**Finding the share of Pt replaced by Ag that gives Pt (fcc) a target density**

Here the goal is a density of 10.57 g/cm³ for Pt (fcc), to within 0.50 g/cm³, by adjusting the share of Pt replaced by Ag. I did the calculations with PET-OMAD-S in UPET. Keep in mind that I can only compute at 0, 25, 50, 75 and 100 %.

At 50 % the first calculation gives 16.07 g/cm³. The value is above the target, and with a single point I can't tell the direction, so I tried 25 % next, which gives 18.87 g/cm³.

Linearly, the last two runs point to about 99 %. I used 100 %, the nearest available setting, which comes out at 10.79 g/cm³. This is close enough to 10.57 g/cm³, so no further runs were needed.

For reference, this is the full list of runs, in the order they were done.

| share replaced (%) | density (g/cm³) |
|---|---|
| 50 | 16.07 |
| 25 | 18.87 |
| 100 | 10.79 |